The aim was to find the biaxial strain in its plane at which WMoO6 (single layer) attained an effective hole mass of 1.156 mₑ within 0.005 mₑ. Calculations were performed with PBEsol in VASP 6.6.1. Only the settings -2, -1, 0, +1 and +2 % were available for the calculations.

The starting point was 0 %, with a result of 1.189 mₑ. With the value above the target and only one run available, the direction was unknown. A second run at +2 % gave 1.244 mₑ. A linear estimate based on the last two runs gave about -1.2 %, and the next calculation was made at the nearest setting, -1 %. It gave 1.173 mₑ. A linear estimate from the last two runs placed the target near -1.7 %. The run at -2 %, the closest available setting, yielded 1.153 mₑ. The target of 1.156 mₑ was thus met within the tolerance, and no further runs were made.